Which of 11 crystals of space group R-3 has a band gap of 4.214 eV, within 0.100 eV? We calculate the band gap for one candidate at a time, with LAK in VASP.

The formation energy of every candidate is already known from earlier calculations. Here they are.

```json
[
  {"candidate": "La2MgSiO6", "formation energy (eV/atom)": -3.4819},
  {"candidate": "SrSnB2O6", "formation energy (eV/atom)": -2.7087},
  {"candidate": "Na2WSnO6", "formation energy (eV/atom)": -2.2414},
  {"candidate": "SnPbB2O6", "formation energy (eV/atom)": -2.2809},
  {"candidate": "BaSnB2O6", "formation energy (eV/atom)": -2.6958},
  {"candidate": "TaSn2BiO6", "formation energy (eV/atom)": -1.9059},
  {"candidate": "TlSbO3", "formation energy (eV/atom)": -1.5822},
  {"candidate": "MgSnB2O6", "formation energy (eV/atom)": -2.5972},
  {"candidate": "TaPb2BiO6", "formation energy (eV/atom)": -2.0169},
  {"candidate": "CaSnB2O6", "formation energy (eV/atom)": -2.7145},
  {"candidate": "KSbO3", "formation energy (eV/atom)": -1.9236}
]
```

The choice follows a trend seen in earlier results for crystals of space group R-3. In these crystals, the band gap mostly falls as the formation energy rises. A higher formation energy usually means a smaller band gap.

The search begins with CaSnB2O6. The calculation gives 4.850 eV. That is too high. So the next crystal should have a higher formation energy. We pick SnPbB2O6, with -2.2809 eV/atom. It gives 4.272 eV. This is the crystal the search was looking for.